Steering the maximum zone-centre phonon frequency without LO shift of SiGe3 (R3m) with the biaxial strain in the (10-10) plane

Which biaxial strain in the (10-10) plane puts the maximum zone-centre phonon frequency without LO shift of SiGe3 (R3m) at 392.1 cm⁻¹, allowing 1.0 cm⁻¹ either way? Runs with PBE in GPAW 26.7.0 provide the answer. Runs were possible at a fixed set of values, namely -3, -2, -1 and 0 %.

At 0 %, the first calculation yields 383.4 cm⁻¹. Starting at one end of the range gave a value below the target. The search can now only go in one direction. It continues with -1 %. The result there is 391.6 cm⁻¹. It lies within the tolerance of the target. No further run is needed.